The goal is the strain along [100] under uniaxial stress at which SnPb2SeS2 (Imm2) has a mean nearest-neighbour distance of 2.9114 Å, to within 0.0010 Å. Runs use PBEsol in VASP 6.6.1. Runs are restricted to -2, -1, 0, +1 and +2 %, and no other settings can be requested.

We start at 0 % and obtain 2.9180 Å. The current result is too high, and stretching a crystal usually moves its atoms apart. The search therefore moves to -2 % and obtains 2.9055 Å. A straight line through the two latest runs hits the target near -1.1 %, so the next run is at -1 %. It gives 2.9116 Å. The result lies within the tolerance, and the search ends after three runs.